Search over biaxial strain in the (0001) plane for a target density of La2PN (R-3m)

The task is to find the biaxial strain in the (0001) plane at which the density of La2PN (R-3m) reaches 5.830 g/cm³, within 0.007 g/cm³. This is determined by calculations with PBE in the unnamed plane-wave code. Only the settings -1, -0.5, 0, +0.5 and +1 % can be run.

Run 1 at +1 % gives 5.797 g/cm³. Stretching a crystal usually lowers its density, and the value so far is too low. The next run accordingly uses 0 % and yields 5.868 g/cm³. A linear estimate from the last two points puts the target near +0.54 %. The run at +0.5 %, the closest available setting, gives 5.832 g/cm³. This is within the tolerance, and the search ends.